The in-plane stress of MgGeN2 (R3m) is to be brought to 2.722 GPa, within 0.600 GPa, by adjusting the biaxial strain in the (0001) plane. Each run is an r2SCAN calculation in VASP. Results can be obtained at -1.6, -0.8, +0.8 and +1.6 % and at no other setting.

Starting at -0.8 %, one obtains -2.957 GPa. The search has so far produced a value that is too low. Because more stretching needs more tensile stress, it proceeds to +0.8 %, where the result is 2.752 GPa. That result lies within the tolerance, and the search is complete. By interpolation between runs, the setting for exactly 2.722 GPa is roughly +0.792 %.